Finding the biaxial strain in the (001) plane that gives Ta3Pt5W2 (P4/mmm) a target volume per atom

For Ta3Pt5W2 (P4/mmm), we look for the biaxial strain in the (001) plane at which the volume per atom comes to 15.27 Å³ within 0.03 Å³. All runs use PET-OMAD-S and are done in UPET 0.3.1. Runs can be done at -2.25, -1.5, -0.75 and 0 %, but not at any setting in between or beyond.

A first calculation at 0 % yields 15.48 Å³. The current result is too high. Given that stretching a crystal usually gives it more volume, the setting -1.5 % is the sensible next step, and it yields 15.21 Å³. The runs at -1.5 % and 0 % fall on either side of the target. A run at -0.75 %, in between, gives 15.34 Å³. We stop here without a hit. The results for -1.5 % and -0.75 % bracket 15.27 Å³, and no setting lies between these two. Neither is within the tolerance. The closer one is -1.5 %, giving 15.21 Å³, and a straight-line estimate puts the target at about -1.15 %.